Finding the biaxial strain in the (0001) plane that gives In3As2P (P3m1) a chosen volume per atom

This search uses GFN1-xTB in tblite to find the biaxial strain in the (0001) plane at which In3As2P (P3m1) reaches a volume per atom of 28.41 Å³ within 0.07 Å³. Runs were not possible at arbitrary settings. We could use -1.5, 0, +1.5 and +3 % and no others.

We begin at 0 % and obtain 27.51 Å³.

The result so far is too low. Since stretching a crystal usually gives it more volume, the next setting should lie on the side that corrects this, so we ran +3 %, which gave 28.40 Å³. This result meets the target within the tolerance, so we stopped the search at this point.